Which pressure brings the minimum direct gap of NaI (rock salt) to a set value?

At which pressure does the minimum direct gap of NaI (rock salt) reach 5.01 eV, within 0.03 eV? You answer this with r2SCAN calculations in GPAW. Only the settings 0, 1, 2, 3 and 4 GPa are available for runs.

Run one uses 0 GPa and returns 4.45 eV.

Since the first run sits at an end of the available range and falls short of the target, the search continues on the one side that is left. The next run uses 1 GPa and gives 4.61 eV.

The value moved toward the target but did not reach it. You continue to 3 GPa and get 4.89 eV.

The last two runs, joined by a straight line, suggest about 3.9 GPa. The closest available choice is 4 GPa, and it yields 5.02 eV.

That meets the target within the tolerance. The search ends here, after four runs.